SevenNet-l3i5 calculations in SevenNet 0.13.0, done one candidate at a time, are used to find which of 14 crystals that contain ruthenium has a transverse speed of sound within 0.040 km/s of 3.322 km/s.

For all candidates, the mean atomic mass is known in advance:

| candidate | structure | mean atomic mass (u) |
|---|---|---|
| Al5Ru | I4/mcm | 39.33 |
| CoRu3Mo2 | Cm | 92.34 |
| Sr2RuPbO6 | P4/mmm | 57.95 |
| RuSi | CsCl type | 64.58 |
| CoIrRu2 | I4/mmm | 113.32 |
| ScRu | CsCl type | 73.01 |
| KAlRu2O6 | Imm2 | 36.42 |
| TaCo2Ru | P4/mmm | 99.97 |
| Ni7PdPtRu3 | Pmmm | 84.63 |
| Al12Ni2Rh6IrRu3 | Fmm2 | 64.75 |
| V2MnRu | P4/mmm | 64.47 |
| NiRuSi2 | P2_1 | 53.98 |
| CaLaRu2O6 | Fm-3m | 47.71 |
| CoRu2Sn | Pm-3m | 94.95 |

Among crystals that contain ruthenium, a higher mean atomic mass has mostly gone with a lower transverse speed of sound in earlier results. This guides which candidate to try next.

1. Starting with CaLaRu2O6, we obtain 2.689 km/s.
2. Because the last result is too low, the next choice is KAlRu2O6, a crystal with a lower mean atomic mass (36.42 u). It gives 3.334 km/s.

That is within the tolerance, so the search ends with this crystal.